This section records a search among 9 crystals of space group P3m1 that contain carbon for one with an elastic constant C11 of 261 GPa, with a tolerance of 3 GPa. Candidates are calculated one after another with PET-OMAD-S using UPET 0.3.1. The following table lists the formation energy of the candidates, drawn from calculations carried out earlier.

\begin{tabular}{lr}
\hline
candidate & formation energy (eV/atom) \\
\hline
Si4PbC5 & 0.2400 \\
Ta2VMoC2 & -0.4974 \\
Si4GeC5 & -0.1319 \\
Nb2VCN2 & -0.9704 \\
Si4SnC5 & 0.0413 \\
ZrSi7C8 & -0.1639 \\
TaWC & -0.3742 \\
TaNbC & -0.6010 \\
TaGaC2 & 0.3673 \\
\hline
\end{tabular}

Among crystals of space group P3m1 that contain carbon, a higher formation energy has mostly gone with a lower elastic constant C11 in earlier results, and the choice of candidates is guided by this.

The search starts with Si4PbC5, which gives 380 GPa.

This is too high, so the next candidate has a higher formation energy: TaGaC2, with 0.3673 eV/atom. It gives 259 GPa.

The search therefore ends here, after two runs, with this crystal as the answer.